This search goes through 11 crystals of the Cu3Au type to find one whose Young's modulus is 44 GPa, within 10 GPa. Candidates are run one at a time with PET-OMAD-S in UPET.

We start from the mean nearest-neighbour distance of the candidates, taken from earlier calculations and collected in the table below.

```
candidate  mean nearest-neighbour distance (Å)
TiPd3                                   2.7344
V3Cu                                    2.6080
ZrIr3                                   2.7803
CaAg3                                   3.0282
Al3In                                   2.9752
AlAg3                                   2.8409
Ni3Si                                   2.4479
Mg3Hg                                   3.0842
LuAl3                                   2.9382
AlAu3                                   2.8540
VRh3                                    2.6537
```

The search is guided by a trend seen in earlier results for crystals of the Cu3Au type. Those with a larger mean nearest-neighbour distance mostly have a lower Young's modulus. For the first candidate, LuAl3, the calculation gives 127 GPa. Since the value is too high, we pick Mg3Hg, whose mean nearest-neighbour distance is larger at 3.0842 Å. The calculation gives 42 GPa. This is the crystal the search was looking for.